The target is a mean nearest-neighbour distance of 2.3893 Å for VSnS4 (Cmmm), with a tolerance of 0.0008 Å. We vary the pressure and calculate each setting with PET-OMat-S in UPET. For this question the available settings are 0, 0.5, 1, 1.5 and 2 GPa. Intermediate values cannot be run.

The search begins at 1.5 GPa, with a result of 2.3936 Å.

The result so far is too high, and pressure usually brings the atoms closer together. On that basis the search continues with 2 GPa, which returns 2.3895 Å.

That is within tolerance: 2 GPa gives 2.3895 Å, against a target of 2.3893 Å.